The aim here is to find the biaxial strain in the (0001) plane at which Sc2InN3 (P-3m1) has a minimum direct gap of 2.022 eV, within 0.020 eV. The minimum direct gap was calculated with PBEsol in ABINIT 10.8.3. Before these calculations, the structures were relaxed with a different method, PBE. Runs could be performed only at -2.4, -1.2, 0, +1.2 and +2.4 %.

We started at -2.4 %, which gives 1.871 eV. Because the first run was made at an extreme setting and its value came out too low, the search can move in one direction only. With 0 %, the result is 2.062 eV. Now the target is enclosed by the runs at -2.4 % and 0 %, and the next run is placed between them, at -1.2 %. It gives 1.968 eV. Settings -1.2 % and 0 % are adjacent, and their results enclose the target of 2.022 eV. Neither is close enough, however. The best available choice is 0 %, which gives 2.062 eV. Drawing a straight line between the two results, one would expect the target near -0.5 %.